### Searching among crystals of space group C222_1 for a given formation energy

Our task is to find, among 15 crystals of space group C222_1, a crystal whose formation energy equals −2.167 eV/atom within 0.100 eV/atom. Calculations with MACE-MPA-0 in MACE 0.3.16 are carried out for one candidate at a time. We begin from the values of volume per atom found in earlier calculations, which are given for each candidate in the table.

| candidate | volume per atom (Å³) |
|---|---|
| LuSc2TaO7 | 11.997 |
| Na2HgSiO4 | 15.103 |
| GaIn2Sb3 | 33.834 |
| SnSiO4 | 17.928 |
| SiCO4 | 10.624 |
| GaIn2As3 | 27.692 |
| Ga2InN3 | 12.969 |
| NaLiAl2O4 | 12.049 |
| AlGaBP3 | 17.437 |
| SnO2 | 23.306 |
| AlGa2P3 | 20.852 |
| GaPO4 | 15.550 |
| Sc3TaO7 | 11.977 |
| Na2CdSiO4 | 14.799 |
| GePb3C2 | 22.725 |

The choice is guided by a tendency seen in earlier results for crystals of space group C222_1: a larger volume per atom mostly goes with a higher formation energy.

1. We begin with LuSc2TaO7, for which the calculation gives −3.515 eV/atom.
2. The value lies below the target, which points to a crystal with a larger volume per atom. For SnSiO4, with 17.928 Å³, the result is −2.217 eV/atom.

The value is within the tolerance of the target, and this crystal is the one sought.